# Finding the strain along [001] under uniaxial stress that gives GaP (zinc blende) its target volume per atom

We want the strain along [001] under uniaxial stress at which the volume per atom of GaP (zinc blende) comes to 20.94 Å³, give or take 0.02 Å³. Calculations with WC in GPAW should tell us. We can run the calculations at 0, +1.5, +3 and +4.5 % and at no other settings.

Our first run is at 0 %. It comes out at 20.59 Å³. So far the result is too low. We know that stretching a crystal usually gives it more volume, so that points to +3 % as the next setting. It gives 20.82 Å³. A straight line through the last two runs reaches the target at about +4.6 %. The nearest available setting is +4.5 %, which gives 20.95 Å³. Close enough to the target of 20.94 Å³, so we are done after three runs.